Which of 12 crystals of space group I-4 has a band gap of 3.343 eV, to within 0.100 eV? To answer this, candidates are calculated one after another with r2SCAN, using VASP. The mean atomic mass of each candidate is already known and is listed in the following table.

| candidate | mean atomic mass (u) |
|---|---|
| Ga2CdTe4 | 108.89 |
| AlGaCdTe4 | 102.79 |
| Ga4InSb4P | 91.17 |
| ZnGa2Te4 | 102.18 |
| CsLiTeO4 | 47.35 |
| BAsO4 | 24.95 |
| MgCu2GeSe4 | 67.49 |
| LiSiBS4 | 24.87 |
| ScHf2TaO8 | 59.24 |
| ZnAg2SiS4 | 54.68 |
| Na2AlBSe4 | 49.96 |
| Ag2HgI4 | 131.99 |

Earlier results for crystals of space group I-4 show that those with a higher mean atomic mass mostly have a smaller band gap, and this guides the choice of candidates.

1. The search started from ZnAg2SiS4, for which the calculated band gap is 2.116 eV.
2. The result lies below the target. Accordingly, LiSiBS4 was selected, whose mean atomic mass of 24.87 u is lower. Its calculation yielded 3.461 eV.
3. From a linear estimate through the last two points, a mean atomic mass of about 27.49 u is expected to meet the target. BAsO4, with 24.95 u, lies closest, and it gave 5.362 eV.
4. The outcome for BAsO4 departs from the rule of thumb, as it moved away from the target. This shows that mean atomic mass alone does not decide the matter. The search goes on. As the value is too high, the search moved to a higher mean atomic mass, taking Na2AlBSe4 (49.96 u). The outcome was 3.351 eV.

This crystal is therefore the one sought, and the search is concluded after four runs.